# Selecting from crystals of space group R3m by minimum direct gap

Of 9 crystals of space group R3m, which reaches a minimum direct gap of 0.692 eV (tolerance 0.100 eV)? Each candidate is calculated in turn with PBE+D4 in VASP 6.6.1.

Earlier calculations give the following mean nearest-neighbour distance for the candidates.

```
candidate  mean nearest-neighbour distance (Å)
GaInSe2                                  2.569
SiC                                      1.883
GaInSe3                                  2.514
MgAlInO4                                 1.947
MgCdS2                                   2.461
ZnCdSe2                                  2.504
Al2AsP                                   2.385
GaInS2                                   2.439
GaSe                                     2.454
```

For crystals of space group R3m, mean nearest-neighbour distance and minimum direct gap have mostly moved in opposite directions in earlier results: a larger mean nearest-neighbour distance, a smaller minimum direct gap. Candidates are picked accordingly.

Run 1: GaInS2. Result 0.925 eV. Since the value is above the target, ZnCdSe2 follows, with its larger mean nearest-neighbour distance of 2.504 Å. It gives 0.683 eV. This crystal is the one sought. Search complete.